### Search among films with (101) faces that contain oxygen for a crystal with the wanted surface energy

Which of these 12 films with (101) faces that contain oxygen comes to a surface energy of 1.03 J/m² within 0.03 J/m²? Candidates are taken one at a time, with SevenNet-l3i5 calculations in SevenNet. Earlier calculations give the following values of mean nearest-neighbour distance for the candidates.

```
candidate	crystal structure	film	mean nearest-neighbour distance (Å)
TiO2(101)	P4_2/mnm	7.4 Å	1.8573
CuO(101)	P4_2/mmc	10.1 Å	1.8907
SnO2(101)	rutile	10.8 Å	2.0521
MgTaNbO6(101)	P-42_1m	8.4 Å	1.9223
Ba3In2O6(101)	I4/mmm	4.1 Å	2.2643
HfO2(101)	P4_2/nmc	5.8 Å	2.0621
Bi2TeO2(101)	I4/mmm	3.8 Å	2.3685
Bi2SeO2(101)	I4/mmm	11.1 Å	2.3869
HfTaO4(101)	P4/mmm	8.6 Å	2.0777
Nd2SbO2(101)	I4/mmm	3.8 Å	2.4316
Ca3Cu2Cl2O4(101)	I4/mmm	7.6 Å	2.2172
La2TeO2(101)	I4/mmm	3.9 Å	2.4377
```

Among films with (101) faces that contain oxygen, a larger mean nearest-neighbour distance has mostly gone with a lower surface energy in earlier results. The search uses this as a guide. The calculation for Ba3In2O6(101), the first candidate, gives 0.59 J/m². The value falls short, so we pick MgTaNbO6(101), with a smaller mean nearest-neighbour distance of 1.9223 Å. Result: 0.98 J/m². Linear estimate from the last two results: a mean nearest-neighbour distance of about 1.8785 Å. The closest remaining candidate is CuO(101), at 1.8907 Å, which gives 0.60 J/m². CuO(101) does not follow the rule of thumb: its result is further from the target. Mean nearest-neighbour distance alone is not enough to guide the choice, and we go on. Since that is too low, TiO2(101) is run next for its smaller mean nearest-neighbour distance (1.8573 Å). It gives 1.02 J/m². This crystal is the one sought, and the search ends.